Which share of Te replaced by Se gives ZnCd3Te4 (Amm2) a mean nearest-neighbour distance of 2.6707 Å, within 0.0200 Å? To find out, we ran AM05 calculations in SIESTA at several settings. Only the settings 0, 25, 50, 75 and 100 % were available for the runs.

The first run, at 50 %, gives 2.6080 Å. Because the value lies below the target and the direction is not yet known, we add a run at 25 %. It yields 2.6392 Å. Since the result is closer but still short of the target, we continue to 0 %, which yields 2.7263 Å. The target of 2.6707 Å lies between the results for 0 % and 25 %. These are neighbouring settings, and neither is within the tolerance, so the search stops without a match. Of the two, 25 % is closer, at 2.6392 Å. Drawing a straight line between the results, the target would be reached at about 16 %.